Which of 14 crystals that contain scandium has a density of states near the Fermi level of 0.686 states/eV per atom, within 0.050 states/eV per atom? The density of states near the Fermi level is calculated with PBE in GPAW 26.7.0, one candidate at a time. The table lists the volume per atom of every candidate, taken from earlier calculations.

| candidate | volume per atom (Å³) |
|---|---|
| ScBN2 (C2/m) | 9.325 |
| ScNbH2 (Pmmm) | 11.570 |
| ScVSi4 (F222) | 14.553 |
| ScTa (P4/mmm) | 20.243 |
| ScVB4 (Pmmm) | 8.816 |
| Y4MgScRh2 (R-3m) | 23.435 |
| ScIr2 (cubic Laves) | 16.848 |
| ScN (NiAs type) | 11.498 |
| ScC (rock salt) | 12.799 |
| ScVGe4 (F222) | 16.517 |
| Y4MgScFe2 (R-3m) | 23.729 |
| MgSc2C2 (P-3m1) | 13.455 |
| NaScPd2 (P4/mmm) | 19.255 |
| Sc3Mn3Sn2 (P-6m2) | 18.958 |

Earlier results for crystals that contain scandium show that those with a larger volume per atom mostly have a higher density of states near the Fermi level. This guides the choice of candidates.

The first candidate is ScN. Its density of states near the Fermi level comes out as 0.079 states/eV per atom. The value is too low. The candidate Sc3Mn3Sn2 has a larger volume per atom, 18.958 Å³, and its result is 0.806 states/eV per atom. A straight line through the two latest results gives a volume per atom of about 17.727 Å³. ScIr2 comes nearest with 16.848 Å³, and its result is 0.665 states/eV per atom. With this result inside the tolerance, the crystal is identified and the search is complete after three runs.